Sought: the biaxial strain in the (110) plane that brings the band gap of K2NaAlF6 (Fm-3m) to 6.64 eV, within 0.02 eV. Each run uses PBE+D3 in GPAW. The choice is limited to 0, +1, +2 and +3 %, since calculations are possible at these settings and at no others.

The search begins at 0 %, with a result of 6.94 eV. The search began at the limit of the available settings, and the result there was too high. With only one direction left open, the next run took +1 % and returned 6.84 eV. Drawing a straight line through the last two results puts the target near +3.0 %. The run at +3 %, the nearest setting, gives 6.64 eV. This is within the tolerance. The search is complete after three runs.